For AgSbS2 (C2/c), we look for the biaxial strain in the (100) plane at which the in-plane stress comes to 0.337 GPa, within 0.070 GPa. Each run is a calculation with PET-OMat-S in UPET. Calculations are available only at the following settings: -2.4, -1.2, +1.2 and +2.4 %.

A first run at −2.4 % yields −0.780 GPa. The value so far is too low. Since more stretching needs more tensile stress, the next setting should lie on the side this indicates, so we try +1.2 %. It gives 0.321 GPa. With 0.321 GPa at +1.2 %, the target of 0.337 GPa is reached, after two runs in all.